Search over pressure for a prescribed volume per atom of Zr2TiVS8 (P-3m1)

The pressure is varied until the volume per atom of Zr2TiVS8 (P-3m1) equals 19.651 Å³ to within 0.080 Å³. Each run is a calculation with rev-vdW-DF2 in VASP 6.6.1. Calculations are available only at the following settings: 0, 1, 2 and 4 GPa.

The first run, at 0 GPa, gives 20.148 Å³. With the value too high, the relation that pressure lowers the volume per atom determines the side on which to continue. The run at 2 GPa returns 19.198 Å³.

Fitting a straight line to the two most recent runs gives an estimate of about 1.0 GPa. The nearest setting that can be used is 1 GPa, where the result is 19.625 Å³. This result is within the tolerance, and the search ends after three runs.

For reference, all runs described above are summarised below in chronological order.

```
pressure (GPa),volume per atom (Å³)
0,20.148
2,19.198
1,19.625
```